Among 15 crystals that contain nitrogen, one with a density of 9.842 g/cm³ within 0.300 g/cm³ is sought. Each candidate is calculated separately using PBEsol in VASP 6.6.1.

The mean atomic mass of each candidate is already known and is listed below.

| candidate | mean atomic mass (u) |
|---|---|
| ZrTi2N3 (P2/m) | 38 |
| Sc3Al2BN6 (Cm) | 24 |
| Cs4NCl (P-43m) | 97 |
| Zr3Ge3N8 (R3) | 43 |
| SrSi6N8 (Imm2) | 25 |
| YScBN3 (P3m1) | 31 |
| Nb2CrN3 (I4/mmm) | 47 |
| Zr2WMo3N6 (Cm) | 62 |
| ZrSiCN (P4/mmm) | 36 |
| GdYN2 (P-6m2) | 69 |
| Hf5NbN6 (C2/m) | 89 |
| Zr2Hf3TiC3N3 (P31m) | 70 |
| Al5GaP3N3 (P3m1) | 28 |
| TiTa2NbN4 (P2/m) | 70 |
| YAl4N5 (Immm) | 27 |

Among crystals that contain nitrogen, a higher mean atomic mass has mostly gone together with a higher density in earlier results, and the choice was made accordingly. The first calculation is for ZrTi2N3 and gives 6.201 g/cm³. The value is under the target. Next is Zr2WMo3N6, whose mean atomic mass is higher, at 62 u. The result is 9.680 g/cm³. This crystal is therefore the one that was looked for.